The 9 crystals of space group P3m1 are searched for a band gap of 2.02 eV, within 0.08 eV, by calculating one candidate at a time with PBE in FLEUR MaX-R8.1. The candidates, with their known mean atomic mass:

\begin{tabular}{lr}
\hline
candidate & mean atomic mass (u) \\
\hline
AlGa2As2P & 58 \\
ZrCdSb2 & 112 \\
Zn3PbTe4 & 114 \\
Ba2SrZr2SnO9 & 54 \\
Hf2AlCu & 112 \\
Mn2TeSe & 79 \\
LaLuS3 & 82 \\
InNiAu2Sn & 137 \\
YAl2GaN4 & 34 \\
\hline
\end{tabular}

Among crystals of space group P3m1, those with a higher mean atomic mass have mostly had a smaller band gap in earlier results, and the choice of candidates follows this.

The first candidate is ZrCdSb2, with a band gap of 0.00 eV. Too low, hence a lower mean atomic mass. AlGa2As2P, at 58 u, gives 0.77 eV. Since the value is too low, the search moves to a lower mean atomic mass: YAl2GaN4 (34 u), giving 2.08 eV. With the result inside the tolerance of the target, this crystal is the one sought. The search took three runs.